The pressure that brings BN (P6_3/mmc) to a chosen density

The goal is to find the pressure at which the density of BN (P6_3/mmc) comes to 2.441 g/cm³, give or take 0.020 g/cm³. The tool for this is r2SCAN+rVV10, run in VASP 6.6.1. Runs were possible at a fixed set of values, namely 0, 2, 4 and 8 GPa.

At 4 GPa, the first calculation yields 2.532 g/cm³. The value stands too high at this point. Because pressure raises the density, the right move is clear. The search goes to 0 GPa. There it finds 2.352 g/cm³. Drawing a straight line through the last two results points to about 2.0 GPa. The closest setting we can use is 2 GPa. It gives 2.454 g/cm³. That is within the tolerance, so the search ends here.